### The Fermi velocity of crystals of the NiAs type and the selection of a candidate

Among 11 crystals of the NiAs type, one was sought whose Fermi velocity came to 9.41 ×10⁵ m/s, to within 0.20 ×10⁵ m/s. The candidates were calculated one by one with PBE, using GPAW 26.7.0. For each candidate, the volume per atom was available from previous calculations, as the table shows.

| candidate | volume per atom (Å³) |
|---|---|
| CrSb | 20.35 |
| PdS | 16.54 |
| GaBi | 27.00 |
| FeSb | 17.56 |
| NbCu | 16.65 |
| CrP | 12.35 |
| ZrAs | 20.95 |
| TaAs | 17.56 |
| CuBi | 21.96 |
| CrAs | 16.22 |
| LiAs | 16.97 |

The selection was guided by earlier results for crystals of the NiAs type, in which the Fermi velocity was mostly higher where the volume per atom was larger. Starting with FeSb, the calculation gave 2.92 ×10⁵ m/s. The result fell short of the target, and a candidate with a larger volume per atom was chosen, GaBi at 27.00 Å³. This gave 9.33 ×10⁵ m/s. With this, the crystal in question had been found, and the search concluded.